The aim is to find the biaxial strain in the (0001) plane at which the density of Si4Ge7Sn3 (R3m) equals 4.646 g/cm³, within a tolerance of 0.008 g/cm³. The calculations use r2SCAN in VASP 6.6.1. The set of settings at which calculations were possible is limited to 0, +0.5, +1 and +1.5 %.

A first run is made at 0 %, giving 4.745 g/cm³. The value obtained so far is too high. Since stretching a crystal usually lowers its density, the next run uses +1 %, which gives 4.670 g/cm³. A linear estimate from the last two runs places the target near +1.32 %. The closest setting that can be used is +1.5 %, and there the value is 4.632 g/cm³. No setting satisfies the requirement. The target, 4.646 g/cm³, falls between the results obtained with the neighbouring settings +1 % and +1.5 %, and neither is within the tolerance. Setting +1.5 % comes nearest, with 4.632 g/cm³. Interpolating linearly between the two gives approximately +1.32 %.

The complete sequence of runs is given in the table that follows, beginning with the earliest.

```
strain (%)  density (g/cm³)
0                     4.745
1                     4.670
1.5                   4.632
```